This section determines which biaxial strain in the (0001) plane brings the minimum direct gap of Ga4Se3S (P3m1) to 1.41 eV within 0.06 eV, using r2SCAN+D3(BJ) in VASP 6.6.1. Calculations are available only at -4.5, -3, -1.5 and 0 %.

At -3 %, the starting point, the value is 2.17 eV. Since the result is too high and its dependence on the setting is not yet known, a second run follows at -1.5 %. It yields 1.76 eV. A linear estimate from the last two runs places the target near -0.2 %. The closest setting that can be used is 0 %, and it yields 1.38 eV. This lies within the tolerance, and the search ends after three runs.